Determination of the shear strain between [100] and [001] at which HfSi2SnO8 (I-4m2) reaches a specified mean nearest-neighbour distance

At which shear strain between [100] and [001] does the mean nearest-neighbour distance of HfSi2SnO8 (I-4m2) come to 1.7179 Å, to within 0.0005 Å? Calculations with PBE in Quantum ESPRESSO are used to answer this. Calculations are available only at the following settings: 0, +1.5, +3 and +4.5 %.

At 0 %, the initial calculation yields 1.7242 Å.
At the extreme setting used first, the value was too high. This leaves only the settings on one side to be tried. The run at +3 % gives 1.7182 Å.
This is close enough to the target of 1.7179 Å to satisfy the tolerance. The search therefore ends, having required two runs.